Goal: a mean nearest-neighbour distance of 2.489 Å for AlIn2Sb2N (I-4m2), within 0.001 Å, by adjusting the biaxial strain in the (001) plane. Calculations: LAK, VASP 6.6.1. The only settings available for runs are -3, -2, -1 and 0 %.

First run: −3 %, result 2.478 Å.

The result so far is too low. Since stretching a crystal usually moves its atoms apart, I moved to −1 %, which gives 2.498 Å.

From a linear estimate over the last two runs, the target should be near −1.9 %. The nearest setting I can use is −2 %: 2.488 Å.

That is within the tolerance, so the search ends here.